The task is to pick out, among 14 crystals of space group Cm, one with a formation energy of -0.48 eV/atom, within 0.07 eV/atom. Each candidate is calculated in turn with PBE in VASP. For every candidate, the volume per atom is known from previous calculations, as the following table shows.

| candidate | volume per atom (Å³) |
|---|---|
| Sc3GaInN5 | 11.528 |
| Al12Sb3As8P | 24.826 |
| GaBSb2 | 20.459 |
| W3Si4Ge2 | 14.255 |
| YAl3Ga2N6 | 12.153 |
| SnPb4Te2Se3 | 31.671 |
| MgCdSn2O6 | 13.666 |
| Zn2Al3GaO8 | 10.380 |
| Al4Se2SI | 31.301 |
| CuAg2TeS3Br | 24.441 |
| Al2GaBP4 | 18.265 |
| Mg4ZnCdO6 | 13.484 |
| YAl3N4 | 12.437 |
| Sr2Sn2As3Cl3 | 29.350 |

For crystals of space group Cm, previous calculations show that those with a larger volume per atom usually also have a higher formation energy, and the search makes use of this trend. For Zn2Al3GaO8, the first crystal tried, the result is -2.30 eV/atom. The result falls short, which calls for a crystal with a larger volume per atom. The choice falls on Sr2Sn2As3Cl3, at 29.350 Å³, and the calculation gives -1.04 eV/atom. Being too low, the result points towards a larger volume per atom, so SnPb4Te2Se3 is tried next. Its volume per atom is 31.671 Å³, and it yields -0.47 eV/atom. That falls inside the tolerance, so this is the crystal the search set out to find.